Which strain along [010] under uniaxial stress brings Ta2Nb2AsP3 (C2) to the wanted volume per atom

Here is how I looked for the strain along [010] under uniaxial stress that brings the volume per atom of Ta2Nb2AsP3 (C2) to 15.86 Å³, within 0.01 Å³. All runs used PBEsol in VASP. For the setting itself, the options are limited to -3, -2, -1 and 0 %.

The run at 0 % came first, with 15.90 Å³.

With the current value too high, and given that stretching a crystal usually gives it more volume, the sensible next step was -1 %. It produced 15.83 Å³. Neither of the adjacent settings -1 % and 0 % gets within the tolerance, although 15.86 Å³ lies between what they give. The best of them is -1 %, with 15.83 Å³. By linear interpolation the target would be reached at about -0.6 %, which is not one of the available settings.